**ZnO (wurtzite): adjusting uniaxial strain along z to reach a set shortest interatomic distance**

Runs with LDA in the unnamed code search for the uniaxial strain along z that brings the shortest interatomic distance of ZnO (wurtzite) to 1.959 Å, within 0.001 Å. The available settings are 0, +0.6, +1.8, +2.4 and +3 %, and nothing in between can be run.

The first run, at 0 %, gives 1.944 Å. Because stretching a crystal usually moves its atoms apart, a value that is too low calls for a move toward +0.6 %. There the result is 1.947 Å. Drawing a straight line through the last two results puts the target at about +3.00 %. The run at +3 %, the nearest setting, gives 1.962 Å. By a linear estimate, the target lies near +2.52 %. The next run uses the nearest setting, +2.4 %, and returns 1.959 Å. That is within the tolerance of the target, so the search ends.

Listed here in chronological order are all the runs just described.

| strain (%) | shortest distance (Å) |
|---|---|
| 0 | 1.944 |
| 0.6 | 1.947 |
| 3 | 1.962 |
| 2.4 | 1.959 |